# The density of states near the Fermi level of crystals that contain ruthenium and the search for a given value

I searched 12 crystals that contain ruthenium for a density of states near the Fermi level of 0.68 states/eV per atom, allowing 0.03 states/eV per atom. The calculations were made with PBE in CP2K, one candidate after another.

The table below lists the mean atomic mass of each candidate, which was known beforehand:

| candidate | mean atomic mass (u) |
|---|---|
| CoRu2Si6 (Immm) | 47.7 |
| HgRu3C (Pm-3m) | 103.2 |
| TaCo2Ru (P4/mmm) | 100.0 |
| LaAlRu (Imma) | 89.0 |
| Ta2Ru2CN3 (P3m1) | 77.3 |
| Ni2RuMo3Si3 (P3m1) | 65.6 |
| NbRu2Mo (P4mm) | 97.7 |
| NiRu2Si6 (P-3m1) | 47.7 |
| K2TlRuF6 (Fm-3m) | 49.8 |
| CuPtIrRu (P4mm) | 138.0 |
| HfRuSn2O6 (C2/m) | 61.3 |
| Sr2HfRuO6 (I4/m) | 55.1 |

In earlier results for crystals that contain ruthenium, the mean atomic masses and densities of states near the Fermi level mostly rise together, a higher mean atomic mass going with a higher density of states near the Fermi level. I used this when choosing among the candidates.

The search began with NiRu2Si6, which gave 0.41 states/eV per atom.

To bring the value up, the next crystal needed a higher mean atomic mass. I took Ni2RuMo3Si3, with 65.6 u, and the result was 0.30 states/eV per atom.

With Ni2RuMo3Si3 the result moved the wrong way, contrary to expectation from the mean atomic mass. Other factors evidently play a part, and I carried on with the search. To bring the value up, the next crystal needed a higher mean atomic mass. I took NbRu2Mo, with 97.7 u, and the result was 1.16 states/eV per atom.

A straight line through the last two results puts the target at a mean atomic mass of about 79.8 u. Of the candidates left, Ta2Ru2CN3 comes nearest, at 77.3 u, and it gave 0.61 states/eV per atom.

A linear estimate from the last two results gives a mean atomic mass of about 79.9 u. The closest remaining candidate is LaAlRu, with 89.0 u, which gave 0.66 states/eV per atom.

This crystal is therefore the one sought, found after five runs.